This section reports on a search among 14 crystals of space group F-43m for one with a density of 8.97 g/cm³, with a tolerance of 0.20 g/cm³. Each candidate is calculated in turn with PET-MAD-S 1.6 in UPET. For all candidates the mean atomic mass is available in advance. The values are as follows.

| candidate | mean atomic mass (u) |
|---|---|
| Li2AlRh | 35.94 |
| MoTeS | 85.20 |
| InBSeF4 | 40.08 |
| CsRbInAgF6 | 55.51 |
| CaLiPb2 | 115.35 |
| ReTeS | 115.29 |
| Ag2HgGe | 122.24 |
| Li2AuSn | 82.39 |
| CaHfMoO6 | 45.61 |
| CsLiMoSe4 | 78.81 |
| CsRbTlBiCl6 | 84.44 |
| CsRbPdCl6 | 59.72 |
| LaNbAlPbO6 | 56.20 |
| KMg2Ga | 39.36 |

For crystals of space group F-43m, a higher mean atomic mass has mostly been accompanied by a higher density in earlier results. This relation is used to direct the search.

The first candidate is CsLiMoSe4, whose density comes out as 2.81 g/cm³.

The last result is too low, so a crystal with a higher mean atomic mass was taken next: Ag2HgGe, with a mean atomic mass of 122.24 u. It gave 10.49 g/cm³.

From a linear estimate through the last two points, a mean atomic mass of about 113.64 u is expected to meet the target. ReTeS, with 115.29 u, lies closest, and it gave 8.98 g/cm³.

This crystal meets the requirement, and the search is accordingly closed.